Selection among crystals that contain lithium by mean nearest-neighbour distance

We search 11 crystals that contain lithium for a mean nearest-neighbour distance of 2.656 Å, allowing a tolerance of 0.030 Å. Each candidate is treated individually with UPET at the PET-OMAD-S level. The table below lists the previously known mean atomic mass of each candidate.

| candidate | mean atomic mass (u) |
|---|---|
| NaLiS (half-Heusler) | 20.66 |
| LiInSe (P4/mmm) | 66.91 |
| LiAuSb (half-Heusler) | 108.56 |
| LiAl2Pt (Heusler) | 64.00 |
| Na3LiF4 (Pm-3m) | 18.99 |
| LiLaAg2 (P4/mmm) | 90.40 |
| Li2YSbSe4 (P2/m) | 67.55 |
| NaLiSiH6 (F-43m) | 7.12 |
| LiGaS2 (P-3m1) | 35.20 |
| Li3Zn (Fm-3m) | 21.55 |
| Li3La (Cu3Au type) | 39.93 |

Earlier results for crystals that contain lithium show that those with a higher mean atomic mass mostly also have a larger mean nearest-neighbour distance. This tendency guides the choice of candidates.

1. The search starts with Li3Zn, which gives 2.741 Å.
2. This result is too high, so a crystal with a lower mean atomic mass is chosen next: Na3LiF4, with a mean atomic mass of 18.99 u. It gives 2.267 Å.
3. The result being too low, the search proceeds to NaLiS, whose mean atomic mass of 20.66 u is higher. It returns 2.663 Å.

The calculated value for NaLiS, 2.663 Å, fulfils the target of 2.656 Å, ending the search after three runs.